The aim here is to find the biaxial strain in the (100) plane at which Mg2SiSnAs4 (I-4) has a strain normal to the plane of -1.1 % to within 0.2 %. We address this with HSE06 in VASP 6.6.1. Runs are available at -2, -1, +1 and +2 % and at no other settings.

The first run, at -2 %, gives 2.0 %. The value so far is too high. Since a crystal that is stretched in a plane usually gets thinner across it, the next run moved to -1 %, which gave 1.0 %. The linear estimate based on the last two runs is about +1.1 %. Running at +1 %, the nearest setting on offer, gives -1.1 %. This is close enough to -1.1 % to satisfy the tolerance, and the search stops at this point.

The table below lists all of the runs described above, in the order in which they were carried out.

```
strain (%)  normal strain (%)
-2                        2.0
-1                        1.0
1                        -1.1
```